### A target band gap among crystals of four elements

Which of 10 crystals of four elements has a band gap of 2.81 eV, within 0.10 eV? We calculate the band gap for one candidate at a time with SCAN in GPAW. These calculations start from structures relaxed with r2SCAN.

For guidance we use the mean atomic mass, which is known for all candidates:

```json
[
  {"candidate": "ZnIn2SnSb4", "structure": "I-42m", "mean atomic mass (u)": 112.60},
  {"candidate": "CdSnTeSe", "structure": "P4/mmm", "mean atomic mass (u)": 109.42},
  {"candidate": "InAuPd2Sn", "structure": "P3m1", "mean atomic mass (u)": 128.67},
  {"candidate": "Na2SrSiS4", "structure": "I-42m", "mean atomic mass (u)": 36.24},
  {"candidate": "Ga3In3As5P", "structure": "P1", "mean atomic mass (u)": 79.93},
  {"candidate": "ZrHfTiN3", "structure": "P3m1", "mean atomic mass (u)": 59.93},
  {"candidate": "ZrGe2S2O4", "structure": "P1", "mean atomic mass (u)": 40.51},
  {"candidate": "Mg2ScCuS4", "structure": "I-42m", "mean atomic mass (u)": 35.67},
  {"candidate": "AlGaSbP", "structure": "P3m1", "mean atomic mass (u)": 62.36},
  {"candidate": "ZnCdSn2O6", "structure": "R3", "mean atomic mass (u)": 51.12}
]
```

Earlier results for crystals of four elements show that those with a higher mean atomic mass mostly have a smaller band gap. This guides the choice of the next candidate. The search begins with AlGaSbP, which gives 0.00 eV. This is too low, so the next candidate has a lower mean atomic mass: Na2SrSiS4, with 36.24 u. It gives 3.55 eV. The last two results, joined by a straight line, point to a mean atomic mass near 41.68 u. Running ZrGe2S2O4, whose mean atomic mass of 40.51 u is the nearest among those left, gives 2.75 eV. This crystal meets the target of 2.81 eV, and the search stops here.